Screening crystals that contain calcium for a target mean nearest-neighbour distance

This search looks for a crystal with a mean nearest-neighbour distance of 2.381 Å, within 0.030 Å, among 11 crystals that contain calcium. The mean nearest-neighbour distance is calculated with r2SCAN+D3(BJ) in the unnamed plane-wave code, one candidate at a time.

The following table lists the mean atomic mass of the candidates, which is already known.

```
candidate     structure  mean atomic mass (u)
CaClF            P4/nmm                 31.51
CaCl2O4            Ccce                 25.00
SrCa3Nb2O9        P-3m1                 35.84
CaGaC            P4/nmm                 40.60
Ca3V2O8            C2/m                 26.93
CaTiO3              R3c                 27.19
BaSrCa2Nb2O9      P-3m1                 42.33
BaCaZr2O6          Imm2                 45.59
Ca2ZrTiO6          I4/m                 31.52
Sr4CaO5            I4/m                 47.06
CaMgSn2O6            R3                 39.78
```

Earlier results cover crystals that contain calcium. They show that a higher mean atomic mass mostly comes with a larger mean nearest-neighbour distance. The workflow uses this to pick candidates.

The first calculation is for Ca2ZrTiO6. The mean nearest-neighbour distance is 2.057 Å. This result is too low. The next candidate therefore has a higher mean atomic mass. It is CaGaC, with a mean atomic mass of 40.60 u. Its result is 2.118 Å. The target is higher than this result. The next choice is Sr4CaO5, whose mean atomic mass is higher, at 47.06 u. It gives 2.481 Å. The linear estimate through the last two points is a mean atomic mass of about 45.28 u. No remaining candidate matches it exactly. BaCaZr2O6 is nearest, at 45.59 u, and gives 2.169 Å. The interval for the wanted mean atomic mass is now bounded by 45.59 u and 47.06 u. This interval follows from the results so far and the search rule. No untried candidate lies inside it, so the search ends here. In total, four runs were made. The nearest value came from Sr4CaO5, at 2.481 Å.